At which biaxial strain in the (001) plane does the density of SiGe9 (I-4m2) come to 4.77 g/cm³? The tolerance is 0.01 g/cm³. To answer this, I ran PBEsol calculations in CP2K. Results can be computed for -2.4, -1.2, 0, +1.2 and +2.4 %, but not for any other setting.

I started at -2.4 %. This gives 4.99 g/cm³. So far the result is too high. Since stretching a crystal usually lowers its density, the next setting should be 0 %. The run with 0 % gives 4.84 g/cm³.

Following a straight line through the last two points, the target lies near +1.1 %. The next run is therefore at +1.2 %. It gives 4.77 g/cm³. This result is within the tolerance of the target. The search ends here.